The task is to find the pressure that gives GeSnPbC (P3m1) a lattice parameter a of 3.64 Å, to within 0.01 Å. The runs use rev-vdW-DF2 in CP2K. Calculations are available only at the following settings: 0, 1, 2 and 4 GPa.

We start at 4 GPa and obtain 3.60 Å. The value so far is too low. Since pressure usually shortens the lattice parameters, the next run moves to 1 GPa, which gives 3.66 Å. The last two runs, joined by a straight line, point to about 2.0 GPa. The run at 2 GPa, the nearest setting, gives 3.64 Å. The search is complete, since the result now meets the target of 3.64 Å within the tolerance. It used three runs.